The aim of this part is to find the pressure at which the volume per atom of Zr2Hf2CN3 (P3m1) reaches 11.738 Å³, to within 0.010 Å³, using PBEsol calculations in VASP. Only the settings 0, 1.5, 3 and 4.5 GPa were available for the runs.

At 0 GPa, the first calculation gives 11.811 Å³. Physics gives a clear hint here: pressure lowers the volume per atom. With the value too high, the next setting to try was 3 GPa, and it produced 11.679 Å³. From a linear estimate based on the last two runs, the target should be reached at about 1.7 GPa. Running at the nearest available setting, 1.5 GPa, gives 11.744 Å³. That is within the tolerance, so this run concluded the search.